**A target bulk modulus among crystals of space group F-43m that contain ruthenium**

Among 11 crystals of space group F-43m that contain ruthenium, we look for a bulk modulus of 207.05 GPa, within 3.00 GPa. Calculations with r2SCAN in the unnamed plane-wave code handle one candidate at a time. Each candidate's mean nearest-neighbour distance is already known from past calculations. The table gathers them in one place.

| candidate | mean nearest-neighbour distance (Å) |
|---|---|
| BaCaAlRuO6 | 2.09 |
| TiNbRuMo | 2.72 |
| AlAgPtRu | 2.68 |
| GaAgPtRu | 2.69 |
| TiAlRuW | 2.69 |
| TaVRuW | 2.69 |
| TiAgPtRu | 2.71 |
| FeCoRuGe | 2.53 |
| TiTaRuW | 2.72 |
| TaRuWMo | 2.73 |
| TaNbRuW | 2.76 |

Past calculations on crystals of space group F-43m that contain ruthenium point to a trend. A larger mean nearest-neighbour distance mostly comes with a higher bulk modulus. This guides the choice of candidates.

We start with TaNbRuW. The calculation gives 257.24 GPa. The result is too high. The next pick is AlAgPtRu, with a smaller mean nearest-neighbour distance of 2.68 Å. It returns 199.89 GPa. The result is too low. The next pick is TiNbRuMo, with a larger mean nearest-neighbour distance of 2.72 Å. It returns 222.12 GPa. That is too high, so the next candidate should have a smaller mean nearest-neighbour distance. The choice is GaAgPtRu, whose mean nearest-neighbour distance is 2.69 Å. It gives 198.52 GPa. The result falls short. We turn to a crystal with a larger mean nearest-neighbour distance: TiAgPtRu, at 2.71 Å. Its result is 205.45 GPa. This crystal is the one the search was looking for.